The aim is to find the thickness of a film with (001) faces at which NbIrSi (Pnma) has a mean nearest-neighbour distance of 2.4644 Å, to within 0.0020 Å. Calculations use PBEsol in VASP 6.6.1. Runs are possible only at 3.6, 7.3, 10.9 and 14.5 Å.

The first run, at 3.6 Å, gives 2.4389 Å. The search started at an end of the range. That result is too low. The remaining settings all lie on one side. We run 7.3 Å next and obtain 2.4650 Å. This is within the tolerance, so the search ends.